To determine the shear strain ε_xy that gives Ag (fcc) a shortest interatomic distance of 2.825 Å (within 0.003 Å), I performed calculations with PBEsol in the unnamed plane-wave code. The available data are limited to the settings 0, +0.29, +0.57, +0.86, +1.14, +1.43, +1.71 and +2 %.

The first run, at +1.14 %, gives 2.834 Å. The result exceeds the target. To learn which way to proceed, I ran a second calculation at +0.86 %, with the result 2.842 Å. From the last two runs, a linear estimate puts the target at roughly +1.45 %. At +1.43 %, the nearest available setting, the result is 2.825 Å. That is close enough to 2.825 Å, and the search is complete.